Here the goal is a mean nearest-neighbour distance of 2.213 Å for Ba2Sn3PbO9 (P4/mmm), within 0.002 Å, and the setting to vary is pressure. All runs use PBE in VASP 6.6.1. The available runs are at 0, 2.5, 5, 7.5 and 10 GPa, and computing at any other setting was not possible.

The first run, at 0 GPa, gives 2.248 Å. So far the result is too high, and pressure usually brings the atoms closer together. That points to 2.5 GPa, and running it gave 2.235 Å. From a linear estimate through the last two runs, the target should be near 6.7 GPa. The closest available setting, 7.5 GPa, gives 2.213 Å. That matches 2.213 Å within tolerance, so the search is done.